Among 10 crystals that contain oxygen, one with a band gap of 6.3 eV within 0.2 eV is sought. The calculations use r2SCAN in VASP 6.6.1, one candidate at a time.

Each candidate comes with a known mean atomic mass, listed here.

```
candidate  structure  mean atomic mass (u)
BaO        rock salt                 76.66
MgO           I4/mmm                 20.15
MgZnO2           R3m                 30.42
SrMg3O4       I4/mmm                 28.07
MgO               Pm                 20.15
CsTe2O6        Fd-3m                 53.79
SiO2           Ia-3d                 20.03
LaH3O3          P6_3                 27.13
MnO2           P-3m1                 28.98
HfIn4SiO6         C2                 63.49
```

For crystals that contain oxygen, earlier results indicate that band gap mostly falls where mean atomic mass is higher. The search uses this to pick candidates. Starting with MgO (Pm), the calculation gives 4.1 eV. Too low. Next is SiO2, whose mean atomic mass of 20.03 u is lower, with a result of 6.4 eV. This crystal is the one that was looked for, and the search ends here.